The task is to find the pressure at which WS2 (P6_3/mmc) has a basal-plane lattice thermal conductivity at 300 K of 198 W/(m K), within 1 W/(m K). I use r2SCAN+D3(BJ) calculations in VASP 6.6.1 for it. The available runs cover 0, 2, 4 and 6 GPa, with nothing in between.

The first run, at 4 GPa, gives 206 W/(m K).

The value lies above the target. To find the direction, I add a run at 2 GPa, which gives 202 W/(m K).

Going by a straight line through the last two points, the target lies at about 0.0 GPa. So I take 0 GPa, the nearest setting, which gives 198 W/(m K).

That is within the tolerance, and the search stops here.